Which biaxial strain in the (001) plane brings the minimum optical phonon frequency of Mg3ZnO4 (Cmmm) to 158.7 cm⁻¹, within 0.8 cm⁻¹? Calculations with PBEsol, carried out in VASP, settle this. Calculations can be run only at the settings -3, -2, -1 and 0 %.

We begin at 0 %. The result is 156.4 cm⁻¹.

The opening run sat at one end of the range of settings. Its value is too low. This leaves only the settings on one side. The search continues with −1 %, which yields 160.5 cm⁻¹. The settings −1 % and 0 % are neighbours in the list of those available. The target of 158.7 cm⁻¹ lies between their results. Neither result falls within the tolerance. The closer of the two is −1 %, with 160.5 cm⁻¹. A straight line between the two results reaches the target at about −0.6 %.